### Target density of states near the Fermi level among sheets that contain tin

Candidates are taken from 11 sheets that contain tin and calculated one by one with VASP 6.6.1 at the r2SCAN level, until one has a density of states near the Fermi level within 0.01 states/eV per atom of 0.29 states/eV per atom. The table lists the mean nearest-neighbour distance of every candidate, taken from earlier calculations.

```
candidate     mean nearest-neighbour distance (Å)
Ge2SnTeSe3S2                               2.5387
TiSnTe4                                    2.8135
WSnSe4                                     2.5785
SiSn2Te4Se2                                2.6997
TiSnSe3S                                   2.5411
TiTaSnSe6                                  2.5525
TiTaSnTe6                                  2.7983
HfSnTe2Se2                                 2.7391
SiSnTe                                     2.8951
NbSnTe4                                    2.8400
TiTaSnS6                                   2.4256
```

For sheets that contain tin, earlier results indicate that the density of states near the Fermi level is mostly higher where the mean nearest-neighbour distance is larger. Candidates are selected accordingly.

The search starts with NbSnTe4, which gives 0.55 states/eV per atom. Above target. A candidate with a smaller mean nearest-neighbour distance is taken: Ge2SnTeSe3S2, mean nearest-neighbour distance = 2.5387 Å, giving 0.20 states/eV per atom. Fitting a straight line to the last two points gives a mean nearest-neighbour distance of about 2.6162 Å. WSnSe4, at 2.5785 Å, is the nearest match left. It yields 0.29 states/eV per atom. Search complete: this crystal meets 0.29 states/eV per atom.